**Finding a crystal with a given band gap among crystals of space group I-4**

We have 14 crystals of space group I-4 and want the one with a band gap of 2.8 eV, allowing 0.3 eV. The band gap is calculated with PBE in Quantum ESPRESSO for one candidate at a time. Earlier calculations give the mean nearest-neighbour distance of each candidate, listed in the table below.

```
candidate   mean nearest-neighbour distance (Å)
BeSO4                                     1.512
MgZnCd2Te4                                2.750
ZnIn2Te4                                  2.742
ZnIn2Se4                                  2.541
Ga2CdTe4                                  2.700
TaReSb2O8                                 1.961
CaLa4HgSe8                                2.954
NaScW2O8                                  1.901
SiCO4                                     1.432
Al2CdS4                                   2.316
Li2ZnSnS4                                 2.394
SrLa4HgSe8                                2.984
CsLiTeO4                                  2.047
Ti5SiN8                                   1.858
```

We pick candidates with one trend in mind. In earlier results for crystals of space group I-4, a larger mean nearest-neighbour distance mostly came with a smaller band gap. We start with MgZnCd2Te4. Its band gap is 1.1 eV. The result is below the target. We therefore pick a crystal with a smaller mean nearest-neighbour distance, Li2ZnSnS4 (2.394 Å), and get 2.1 eV. A straight line through the last two results puts the target at a mean nearest-neighbour distance of about 2.145 Å. Of the remaining candidates, CsLiTeO4 (2.047 Å) comes nearest, and it gives 2.9 eV. This is within the tolerance, so this crystal is the one we were looking for.